This section identifies which of 9 crystals of two elements reaches an electronic permittivity of 10.06 to within 0.30. Each candidate is calculated in turn with r2SCAN in the unnamed plane-wave code. Earlier calculations give the band gap for every candidate, as listed in the following table.

<table>
<tr><th>candidate</th><th>band gap (eV)</th></tr>
<tr><td>MgH2 (Pbcn)</td><td>4.3</td></tr>
<tr><td>LiCl (rock salt)</td><td>7.3</td></tr>
<tr><td>ZnS (zinc blende)</td><td>2.7</td></tr>
<tr><td>CaC2 (C2/m)</td><td>2.6</td></tr>
<tr><td>BeS (zinc blende)</td><td>3.6</td></tr>
<tr><td>SiS2 (C222_1)</td><td>3.0</td></tr>
<tr><td>AlSb (wurtzite)</td><td>1.4</td></tr>
<tr><td>GaP (wurtzite)</td><td>1.7</td></tr>
<tr><td>GaP (R-3m)</td><td>1.0</td></tr>
</table>

Earlier results for crystals of two elements link a larger band gap to a lower electronic permittivity in most cases, and the candidates are chosen accordingly.

The calculation begins with CaC2 and yields 3.67.

This is below the target, so a crystal with a smaller band gap is next: GaP (R-3m), with 1.0 eV. It gives 10.97.

From the last two results, a linear estimate suggests a band gap of about 1.2 eV. Among the remaining crystals, AlSb (1.4 eV) is closest, and its value is 10.04.

This matches the target of 10.06, so the search ends with this crystal.